## Search among crystals that contain silicon for a given density

Goal: find one of 11 crystals that contain silicon with a density of 3.5 g/cm³, within 0.1 g/cm³. Candidates are calculated one by one with GFN1-xTB in tblite.

The mean atomic mass is already known for each candidate:

\begin{tabular}{lr}
\hline
candidate & mean atomic mass (u) \\
\hline
ZnW6SiSe6 (P-6) & 119.3 \\
Si3Ge2 (Cm) & 45.9 \\
HfSi4C5 (R3m) & 35.1 \\
Si2GeSn3 (P3m1) & 80.8 \\
Si3Sn2 (C2/m) & 64.3 \\
Si9Ge5 (R3m) & 44.0 \\
Si4Ge3Sn (P-43m) & 56.1 \\
SiGe4Sn (Imm2) & 72.9 \\
SiSn (P3m1) & 73.4 \\
Si7Ge4SnC4 (P3m1) & 40.9 \\
Si7SnC8 (P3m1) & 25.7 \\
\hline
\end{tabular}

Among crystals that contain silicon, a higher mean atomic mass mostly goes with a higher density. Earlier results show this, and the search uses it.

The search begins with SiGe4Sn, which gives 4.8 g/cm³. Too high. We pick a candidate with a lower mean atomic mass, Si4Ge3Sn (56.1 u). The result is 3.9 g/cm³. The last two results give a linear estimate: a mean atomic mass of about 48.6 u. Of the candidates left, Si3Ge2 is closest, at 45.9 u. It gives 3.3 g/cm³. The search ends without a match. Based on the results so far and the search rule, the wanted crystal should have a mean atomic mass between 45.9 u and 56.1 u. No untried candidate has a mean atomic mass in that range. The closest result was for Si3Ge2, with 3.3 g/cm³.